# Finding the share of N replaced by C that gives Hf3Nb5N8 (Amm2) a target volume per atom

The question is which share of N replaced by C brings the volume per atom of Hf3Nb5N8 (Amm2) to 11.243 Å³ within 0.030 Å³. I calculate this with r2SCAN in VASP 6.6.1. Runs were possible only at 0, 25, 62.5, 87.5 and 100 %, so the answer is limited to these settings.

The run at 62.5 % comes first and gives 11.429 Å³. As the value is too high and one run leaves the direction open, my second run is at 0 %, with 11.092 Å³.

A linear estimate gives about 28 %. The nearest setting to that is 25 %, where the result is 11.241 Å³. It meets the target of 11.243 Å³ within the tolerance, so I made no further runs.